The task is to find, among 10 crystals of space group P2/m that contain nitrogen, one with a lattice parameter b of 3.081 Å, to within 0.020 Å. Each candidate is calculated separately with PBEsol in SIESTA.

Before the search begins, the mean atomic mass is already available for every candidate, as shown below.

```
candidate  mean atomic mass (u)
Zr6HfRuN8                 58.69
Zr2TiN3                   45.39
TiWCN                     64.43
Nb2Mo2CN3                 53.97
Y2ScGaN4                  43.56
Mg3Zn3N4                  32.51
Sr3Mg3N4                  39.18
Zr6HfVN8                  55.55
VWCN                      65.20
TiMo2N3                   46.96
```

For crystals of space group P2/m that contain nitrogen, previous results suggest a simple guide: where the mean atomic mass is higher, the lattice parameter b is mostly smaller. The candidates are picked with this in mind.

We begin with Nb2Mo2CN3. Its lattice parameter b comes out as 2.941 Å. Because this is too low, we try Zr2TiN3, which has a lower mean atomic mass (45.39 u), and obtain 3.154 Å. A linear estimate through the last two results gives a mean atomic mass of about 48.33 u. Next is TiMo2N3, with 46.96 u, the closest among the remaining candidates. The result is 2.941 Å. No crystal was found. Taken together, the computed values and the search rule indicate that the wanted mean atomic mass lies between 45.39 u and 46.96 u. None of the candidates not yet computed falls there. Of the crystals computed, Zr2TiN3 came closest, with 3.154 Å.